# Matching a target band gap within crystals that contain calcium

We search among 14 crystals that contain calcium for a crystal with a band gap of 2.6 eV, within 0.2 eV. We calculate the band gap for one candidate at a time with PBE in GPAW 26.7.0. We list the formation energy of all candidates, taken from earlier calculations, in the table below.

```
candidate            formation energy (eV/atom)
BaCaH4 (Pmn2_1)                           -0.48
BaCaHf2O6 (Pmm2)                          -3.26
Ca2ZnCdO4 (P-42m)                         -1.97
CaZn3Pd2 (Cmmm)                           -0.54
CaZn2Ga2 (P4/nmm)                         -0.34
CaMgF4 (Cmcm)                             -3.61
CaNi2Si2 (I4/mmm)                         -0.64
CaHfPd4P4 (C2/m)                          -0.71
CaZn2Sb2 (P-3m1)                          -0.45
CaSnO2 (R3m)                              -1.89
Ca3BeF8 (Cmmm)                            -3.44
CaAgAs (P-62m)                            -0.78
CaNb2Pb3O9 (P-3m1)                        -2.12
SrCa2MgSi2 (Pmc2_1)                       -0.37
```

The choice of candidates follows a trend seen in earlier results for crystals that contain calcium. In these, a higher formation energy usually comes with a smaller band gap. For CaMgF4, the first candidate, the calculation gives 5.8 eV. This is too high, so we turn to a crystal with a higher formation energy: CaSnO2, with a formation energy of -1.89 eV/atom, gives 1.8 eV. A linear estimate from the last two results places the target near a formation energy of -2.23 eV/atom. The nearest remaining candidate, CaNb2Pb3O9 with -2.12 eV/atom, yields 2.7 eV. With this result inside the tolerance, the search identifies this crystal and concludes after three runs.